This search looks for the strain along [010] under uniaxial stress giving Ag3Sn (Pmmn) a density of 9.576 g/cm³, with a tolerance of 0.006 g/cm³. Each run is an HSE06 calculation in the unnamed code. We can run at -1.5, -0.75, 0, +0.75 and +1.5 % and at no other settings.

We begin at 0 %, which gives 9.631 g/cm³.

+1.5 % was chosen next because stretching a crystal usually lowers its density and the last value was too high. It comes out at 9.576 g/cm³.

This meets the target of 9.576 g/cm³ to within the tolerance, and the search ends.